The target is a volume per atom of 10.828 Å³, within 0.500 Å³. The candidates are 8 crystals of space group P-6m2. They are calculated one after the other with LDA in Quantum ESPRESSO 7.5. The table lists the mean atomic mass of each candidate, which is already known:

```
candidate  mean atomic mass (u)
ZrTaN2                       75
In2SeS                       85
Co2IBr3                      81
TaNbVN3                      61
Zr2TiNbN4                    47
VCr2N3                       33
Nb5MoN6                      54
InNi4Sb                      79
```

We rely on a trend seen in crystals of space group P-6m2. There, the volume per atom is mostly larger when the mean atomic mass is higher. The trend applies only to crystals of space group P-6m2.

We start with In2SeS, which gives 26.415 Å³.

Too high. Next comes Zr2TiNbN4, whose mean atomic mass is lower at 47 u. Its result is 10.600 Å³.

The result matches the target within the tolerance. The search ends with this crystal after two runs.